# Finding the strain along [001] under uniaxial stress at which Si3SnC4 (Amm2) reaches a target volume per atom

For Si3SnC4 (Amm2), the aim is to find the strain along [001] under uniaxial stress at which the volume per atom comes to 12.21 Å³, within 0.01 Å³, using revPBE calculations in VASP. Within this work, runs are possible at 0, +1.5, +3 and +4.5 % and at no other settings.

First, 0 % is tried, giving 12.02 Å³.

It is known that stretching a crystal usually gives it more volume. With the present value too low, the next run therefore uses +3 %, which yields 12.21 Å³. With this value inside the tolerance, the search is complete after two runs.